I used revPBE in FLEUR MaX-R8.1 to find which of 12 crystals that contain caesium reaches a band gap of 1.6 eV. The tolerance was 0.2 eV, and each run covered one candidate. I took structures that had already been relaxed with PBEsol. For all candidates, the mean atomic mass is known beforehand:

\begin{tabular}{lr}
\hline
candidate & mean atomic mass (u) \\
\hline
CsNaF2 (P4/mmm) & 48 \\
Cs2NaInCl6 (Fm-3m) & 62 \\
CsRbF2 (P4/mmm) & 64 \\
Cs2NaSbCl6 (Fm-3m) & 62 \\
CsKB6H6 (F-43m) & 17 \\
Cs3Rb5O4 (Cm) & 74 \\
CsAgF2 (P4/mmm) & 70 \\
CsKF2 (P4/mmm) & 53 \\
CsPbBr3 (cubic perovskite) & 116 \\
Cs2AgBiBr6 (Fm-3m) & 106 \\
Cs2TeCl6 (Fm-3m) & 67 \\
CsBi2 (cubic Laves) & 184 \\
\hline
\end{tabular}

I went by a trend seen in earlier results for crystals that contain caesium. Those with a higher mean atomic mass mostly have a smaller band gap. I started with CsRbF2, which gives 5.6 eV. Too high, so I picked CsBi2, whose mean atomic mass is higher at 184 u. Its result is 0.0 eV. That is too low. So the next candidate has a lower mean atomic mass: CsPbBr3, at 116 u. It gives 1.6 eV. With 1.6 eV, CsPbBr3 is within the tolerance. The search ended after three runs.